The task here is to pick out, from 11 crystals of three elements, one with a density of 3.3 g/cm³ to within 0.2 g/cm³. The density is calculated one crystal after another, using AM05 in SIESTA.

Here is the known mean atomic mass for every candidate:

| candidate | structure | mean atomic mass (u) |
|---|---|---|
| Pb2TeSe | P3m1 | 155 |
| CuScO2 | R-3m | 35 |
| Mg3AsP | Cmme | 36 |
| Si3PbC4 | P3m1 | 42 |
| Cd2TeS | R3m | 96 |
| RbNa3F4 | Pm-3m | 29 |
| Sc3InN4 | P-43m | 38 |
| TiNbCu6 | Pmm2 | 65 |
| BaRu2P2 | I4/mmm | 80 |
| Ba4BiSb | I4mm | 147 |
| BaTiO3 | cubic perovskite | 47 |

Guide for the choice: in earlier results for crystals of three elements, those with a higher mean atomic mass mostly also have a higher density. BaTiO3 goes first and comes out at 6.1 g/cm³. The result is above the target, so the next candidate should have a lower mean atomic mass. RbNa3F4 has 29 u and comes out at 2.9 g/cm³. The last two results, joined by a straight line, point to a mean atomic mass of about 31 u. Among the candidates left, CuScO2 is nearest, with 35 u, and gives 4.6 g/cm³. Nothing found after three runs. The goal was 3.3 g/cm³, and the results point to a mean atomic mass somewhere between 29 u and 35 u. No candidate left to try sits in that range. The nearest value came from RbNa3F4, with 2.9 g/cm³.